Among 9 crystals that contain lanthanum, a crystal with a formation energy of -0.7205 eV/atom, within 0.1000 eV/atom, was sought. The formation energy was calculated for one candidate at a time with PBEsol in VASP. Values of the mean nearest-neighbour distance from earlier calculations are collected below for all candidates.

| candidate | structure | mean nearest-neighbour distance (Å) |
|---|---|---|
| La2Ni4Si3Ge | Amm2 | 2.483 |
| BaLaPd4As4 | C2/m | 2.669 |
| LaYSi2O7 | C2/m | 1.758 |
| La3Ni2B2N3 | I4/mmm | 2.023 |
| La2MgSiO6 | P4/mmm | 1.980 |
| La9Pd4Pt2 | P1 | 2.957 |
| La2ScAlO6 | R-3 | 2.024 |
| CsLaSi4 | Pmmm | 2.703 |
| LaMn2Co3 | P6/mmm | 2.485 |

The choice of candidates relied on earlier results for crystals that contain lanthanum, in which the formation energy is mostly higher where the mean nearest-neighbour distance is larger.

The search starts with CsLaSi4, which gives -0.2622 eV/atom. To lower the result, a candidate with a smaller mean nearest-neighbour distance was selected: LaMn2Co3, with 2.485 Å. It gives 0.0497 eV/atom. LaMn2Co3 moved the result away from the target. The mean nearest-neighbour distance thus does not fully govern the outcome, and the search was continued. Since the value exceeds the target, La2ScAlO6 was taken next because of its smaller mean nearest-neighbour distance of 2.024 Å. The result is -3.5293 eV/atom. From a straight line through the previous two results, the target corresponds to a mean nearest-neighbour distance of about 2.386 Å. La2Ni4Si3Ge, at 2.483 Å, is nearest among those left. Its result is -0.8081 eV/atom. The result matches the target of -0.7205 eV/atom within the tolerance, so this is the crystal sought.